Searching over the share of Sb replaced by As for a target density in GaAlSb2 (R3m)

We look for the share of Sb replaced by As that brings the density of GaAlSb2 (R3m) to 4.487 g/cm³, with a tolerance of 0.020 g/cm³, using PBEsol calculations in VASP 6.6.1. Calculations are possible at 0, 12.5, 50, 75 and 100 %, but not at any setting in between.

We start at 75 %, which gives 4.614 g/cm³. The result is above the target. To find which way to go, we make a second run at 100 %, which gives 4.486 g/cm³. This is within the tolerance, so the search stops here.